The goal is to find, among 11 films that contain selenium, a crystal with an ionisation energy of 5.16 eV. A deviation of 0.06 eV is accepted. The ionisation energy of each candidate is computed separately with PBEsol in VASP. Earlier calculations provide one band gap per candidate. The table lists these values.

| candidate | crystal structure | film | band gap (eV) |
|---|---|---|---|
| Ag2Se(010) | Cmcm | 11.6 Å | 0.74 |
| BaSeO3(010) | P2_1/m | 8.5 Å | 3.53 |
| InAgSe2(11-20) | R-3m | 3.9 Å | 2.34 |
| Cd4Te2SeS(010) | Cm | 4.4 Å | 2.00 |
| Pb2SeS(110) | P4mm | 9.2 Å | 0.72 |
| Sc2GeTe2Se2(100) | Imm2 | 8.4 Å | 0.41 |
| GeSn2Te2Se(11-20) | P3m1 | 6.4 Å | 0.32 |
| Gd2SeO2(101) | I4/mmm | 3.6 Å | 2.00 |
| Ge2SnTe2Se(11-20) | P3m1 | 8.4 Å | 0.58 |
| CdSe(110) | zinc blende | 12.9 Å | 1.13 |
| Hg3SeS2(100) | I-4m2 | 8.4 Å | 0.62 |

Within films that contain selenium, the band gaps and ionisation energies from earlier results mostly rise together. A larger band gap thus points to a higher ionisation energy. This guides which candidate is tried next.

Candidate one is Pb2SeS(110). Its calculated ionisation energy is 4.46 eV. The target is higher than this result. A candidate with a larger band gap is therefore chosen. Cd4Te2SeS(010), at 2.00 eV, gives 5.61 eV. The target is estimated at a band gap of about 1.50 eV by a straight line through the last two points, and CdSe(110), with 1.13 eV, is the closest remaining choice. It gives 5.68 eV. The result for CdSe(110) moved away from the target, against the rule of thumb. So band gap is not all that counts. Since the result is too high, we turn to a smaller band gap and take Ag2Se(010) (0.74 eV). It gives 5.15 eV. This crystal meets the requirement. The search ends after four runs.